Locating the biaxial strain in the (0001) plane at which Zr4WC5 (R-3m) reaches a target mean nearest-neighbour distance

The question is which biaxial strain in the (0001) plane brings the mean nearest-neighbour distance of Zr4WC5 (R-3m) to 2.313 Å, within 0.002 Å. Calculations with r2SCAN in VASP answer it. Runs are available only at -1, 0, +1 and +2 %.

First run, at 0 %: 2.300 Å. Stretching a crystal usually moves its atoms apart. With the value too low, the next run uses +2 % and gives 2.324 Å.

By a linear estimate the target lies at about +1.1 %. The next run is at the nearest available setting, +1 %: 2.312 Å. The target was 2.313 Å. This result is within tolerance, and the search stops here.